# Screening crystals of space group Cm that contain sulfur for a target effective hole mass

Which of 12 crystals of space group Cm that contain sulfur has an effective hole mass of 0.167 mₑ within 0.020 mₑ? Candidates calculated in turn with PBEsol using VASP. Known values of band gap from previous calculations, per candidate:

```
candidate,band gap (eV)
Zn2SO,1.2
Cd4Pb4SeS7,1.3
NaLi3S6,0.9
Zn4Pb4SeS7,1.7
Mg5CdSe4S2,2.4
Cd6TeSe3S2,0.6
ZnCu2SiSeS3,1.0
MgZnS2,2.7
ZnHgS2,0.5
Zn8TeSeS6,0.9
Cd4Te2SeS,0.4
Mg2Cd6TeSe4S3,1.0
```

For crystals of space group Cm that contain sulfur, earlier results give a trend: where the band gap is larger, the effective hole mass is mostly larger. The choice of candidates follows this.

The first candidate, Cd4Pb4SeS7, gives 0.540 mₑ.

Above target, so smaller band gap next: ZnHgS2, band gap 0.5 eV, gives 0.204 mₑ.

A line through the last two points gives band gap near 0.4 eV. Cd4Te2SeS, at 0.4 eV, is nearest. Result 0.173 mₑ.

This is the crystal sought. Search closed.